Using the unnamed code with PBEsol, several runs were made to find the pressure at which Pt (fcc) has a mean nearest-neighbour distance of 2.7250 Å, allowing a difference of 0.0050 Å. Calculations can only be carried out at the following settings: 0, 5, 10 and 20 GPa.

The first run, at 5 GPa, gives 2.7551 Å. At this stage the value is too high. Since pressure usually brings the atoms closer together, the search moved to 20 GPa, and the calculation there gave 2.7162 Å. The target lies between the results at 5 GPa and 20 GPa, so the next run is at 10 GPa, between the two. It gives 2.7411 Å. The target of 2.7250 Å lies between the results for 10 GPa and 20 GPa, which are neighbouring settings, but neither result is within the tolerance. The closest is 20 GPa, with 2.7162 Å. A straight line between the two results reaches the target at about 16.5 GPa.